A screen of crystals of space group P31m that contain phosphorus for a target elastic constant C13

The search covers 8 crystals of space group P31m that contain phosphorus. Its aim is an elastic constant C13 of 36.8 GPa, within 2.0 GPa. Each step is one calculation with PET-OMAD-S in UPET 0.3.1. Each candidate has a mean nearest-neighbour distance from earlier calculations. These values are collected in the table.

```json
[
  {"candidate": "Al6P5N", "mean nearest-neighbour distance (Å)": 2.1734},
  {"candidate": "Al6PN5", "mean nearest-neighbour distance (Å)": 1.9314},
  {"candidate": "In6PN5", "mean nearest-neighbour distance (Å)": 2.1880},
  {"candidate": "GaIn5P6", "mean nearest-neighbour distance (Å)": 2.4663},
  {"candidate": "Ca6P3Br2Cl", "mean nearest-neighbour distance (Å)": 2.8019},
  {"candidate": "Ga6PN5", "mean nearest-neighbour distance (Å)": 1.9827},
  {"candidate": "AlGa2In3P6", "mean nearest-neighbour distance (Å)": 2.4084},
  {"candidate": "Al5InP6", "mean nearest-neighbour distance (Å)": 2.3791}
]
```

Earlier results for crystals of space group P31m that contain phosphorus show a trend. Those with a larger mean nearest-neighbour distance mostly have a lower elastic constant C13. This guides the choice of candidate.

The search starts with Ca6P3Br2Cl. The result is 22.9 GPa. The target is higher. Hence GaIn5P6 is tried, whose mean nearest-neighbour distance is smaller at 2.4663 Å. Its value is 37.2 GPa. With this result the search is complete after two runs. This crystal is the answer.